The objective is to find, among 12 crystals of two elements, a crystal whose energy of the first bright exciton is 7.484 eV within 0.200 eV. Each candidate is calculated separately with G0W0+BSE in VASP 6.6.1. The geometries were taken from an earlier relaxation with r2SCAN.

The candidates and their refractive index at 589 nm with excitons, as obtained in earlier calculations, are listed in the table below.

```
candidate	structure	refractive index at 589 nm, with excitons
MgO	R-3m	1.7
CaF2	fluorite	1.5
LiN3	C2/m	1.7
ZnO2	Pa-3	1.8
NaN3	C2/m	1.6
TiO2	Fd-3m	1.8
SiS2	I-42d	2.3
GeO2	P3_121	1.8
HfO2	Pca2_1	2.2
Al2O3	C2/m	1.7
MgF2	rutile	1.4
MgO	rock salt	1.7
```

The selection relies on a trend seen in earlier results for crystals of two elements: those with a higher refractive index at 589 nm with excitons mostly have a lower energy of the first bright exciton. The search begins with CaF2. Its energy of the first bright exciton is calculated as 9.753 eV. With the result too high, a candidate with a higher refractive index at 589 nm with excitons is selected, namely TiO2 at 1.8. It yields 4.731 eV. A linear estimate from the last two results places the target near a refractive index at 589 nm with excitons of 1.6. The closest remaining candidate is NaN3, at 1.6. Its result is 7.479 eV. This crystal meets the target of 7.484 eV within the tolerance and is the one sought.